### Setting the strain along [110] under uniaxial stress to obtain a target density for ZnSe (zinc blende)

In this exercise we ask at which strain along [110] under uniaxial stress the density of ZnSe (zinc blende) reaches 5.41 g/cm³, within 0.01 g/cm³. We answer the question with r2SCAN+D3(BJ) calculations in GPAW. The calculations in this exercise can only be run at the following settings: 0, +1.5, +3 and +4.5 %.

Our first run is at +4.5 %, and it comes out at 5.31 g/cm³. Our current result is too low, and we know that stretching a crystal usually lowers its density. This tells us which side of the range to search, and the next run, with +1.5 %, gives 5.37 g/cm³. If we draw a straight line through the two most recent results, it meets the target near -0.5 %. We therefore run at 0 %, the closest setting we can use, and get 5.40 g/cm³. This result is within the tolerance, which completes the search.

The following table gathers the runs just described, keeping the order in which they were done.

| strain (%) | density (g/cm³) |
|---|---|
| 4.5 | 5.31 |
| 1.5 | 5.37 |
| 0 | 5.40 |